Using the chgnet package with CHGNet 0.3.0, we search for the strain along [0001] under uniaxial stress at which the transverse strain of NiAs (NiAs type) equals −0.3 % within 0.1 %. Calculations are possible at -1.5, -0.75, +0.75 and +1.5 %, but not at any setting in between.

At +1.5 %, the first calculation gives −0.6 %. The value so far is too low. Since a crystal that is stretched in one direction usually shrinks across it, the next setting should be +0.75 %, which gives −0.3 %. As this falls within the tolerance, we stop the search, having made two runs in total.